Screening crystals of four elements for a target band gap

Search among 12 crystals of four elements for a band gap of 0.5 eV, tolerance 0.1 eV. Method: HSEsol in the unnamed code, one candidate per run. All geometries come from a prior relaxation with PBE.

The mean atomic mass of each candidate is already known:

| candidate | mean atomic mass (u) |
|---|---|
| SnPb4Te2Se3 (R3m) | 143.96 |
| ZrWSb2O2 (Cm) | 91.76 |
| NaMnAsO4 (Pnma) | 30.98 |
| YGa2InN4 (Cm) | 49.90 |
| Ba2FeMoO6 (Fm-3m) | 52.24 |
| LuTaP2Cl2 (R-3m) | 81.46 |
| Al2In6PN7 (Cm) | 54.49 |
| ScGaInN3 (C2/c) | 45.25 |
| NbAu3Se3S (R3m) | 119.10 |
| Al3Ga2Sb2P3 (R3m) | 55.68 |
| Cd4Cu4AsP3 (P-43m) | 72.64 |
| Sc3Zn2GaO8 (R-3m) | 33.10 |

Earlier results for crystals of four elements show that a higher mean atomic mass mostly goes with a smaller band gap. This guides the choice.

1. ScGaInN3 is calculated first and gives 2.6 eV.
2. Too high. We choose LuTaP2Cl2, with a higher mean atomic mass of 81.46 u. It gives 0.0 eV.
3. A linear estimate puts the target at about 74.50 u in mean atomic mass. The nearest candidate left is Cd4Cu4AsP3, with 72.64 u. Result: 0.0 eV.
4. Too low, so we look for a lower mean atomic mass. Al3Ga2Sb2P3 has 55.68 u. It gives 0.5 eV.

This is the crystal in question, and the search is done.